## Setting the mean nearest-neighbour distance of SiGeSn2O8 (Cmm2) through the choice of biaxial strain in the (010) plane

We seek the biaxial strain in the (010) plane at which the mean nearest-neighbour distance of SiGeSn2O8 (Cmm2) reaches 1.858 Å within 0.003 Å, using calculations with PBEsol in VASP. The accessible settings are limited to -3.6, -2.4, -1.2 and 0 %.

The calculation at -3.6 % comes first and gives 1.836 Å. Because stretching a crystal usually moves its atoms apart, a value that is too low calls for -1.2 %. This gives 1.863 Å. The results at -3.6 % and -1.2 % bracket the target. A run at -2.4 %, between the two, gives 1.850 Å. No setting meets the tolerance. The target 1.858 Å lies between the results for the neighbouring settings -2.4 % and -1.2 %, and neither is close enough. The closest is -1.2 %, with 1.863 Å. Linear interpolation reaches the target at about -1.7 %.